## Exercise: the biaxial strain in the (001) plane that gives Zn2TeS (P-4m2) a chosen density

At what biaxial strain in the (001) plane is the density of Zn2TeS (P-4m2) equal to 5.23 g/cm³, within 0.01 g/cm³? We answer with PBEsol runs in VASP. The available settings are limited to -1.5, 0, +1.5 and +3 %.

The first run, at 0 %, gives 5.16 g/cm³.

So far the result is too low, and stretching a crystal usually lowers its density. This points to -1.5 %, which gives 5.23 g/cm³.

This matches 5.23 g/cm³ within the tolerance, which ends the search.